**The shear modulus of crystals of space group P6_3/mmc: locating a crystal with a wanted value**

Here it is shown how one of 12 crystals of space group P6_3/mmc can be found with a shear modulus within 9 GPa of 72 GPa. Each calculation is made with r2SCAN+rVV10 in the unnamed code and covers a single candidate.

From earlier calculations, the mean nearest-neighbour distance is already available for every candidate. These values are shown below.

```
candidate	mean nearest-neighbour distance (Å)
GaP	2.2389
InTe	2.8123
Pb3BPO3	2.0347
MoB2	1.9338
Ba3BPO3	2.1384
TaSe2	2.5937
WB2	1.9340
VB2	1.8700
WO2	2.0334
WS2	2.4066
WSe2	2.5304
CrB2	1.8517
```

Earlier results for crystals of space group P6_3/mmc show that those with a larger mean nearest-neighbour distance mostly have a lower shear modulus. This is used to guide the choice of the next candidate.

First, WSe2 is calculated, and a value of 38 GPa is found. This result is too low, so a crystal with a smaller mean nearest-neighbour distance is chosen next: WS2, whose mean nearest-neighbour distance is 2.4066 Å. It gives 43 GPa. The value is too low. The next candidate is therefore GaP, whose mean nearest-neighbour distance of 2.2389 Å is smaller, and 20 GPa is found for it. The rule of thumb does not hold for GaP: its result has moved away from the target. Other factors besides mean nearest-neighbour distance must play a part, and the search is continued. A smaller mean nearest-neighbour distance should bring the value up, so Pb3BPO3 is chosen, with 2.0347 Å. Its result is 26 GPa. The result lies below the target. For this reason MoB2 is taken next, as its mean nearest-neighbour distance is smaller (1.9338 Å). A value of 237 GPa is obtained. By a linear estimate through the last two points, a mean nearest-neighbour distance of about 2.0127 Å would be needed. Of the candidates not yet calculated, WO2 comes nearest, at 2.0334 Å, and its result is 69 GPa. The target of 72 GPa is met by WO2, for which 69 GPa is obtained. In total, six runs were needed.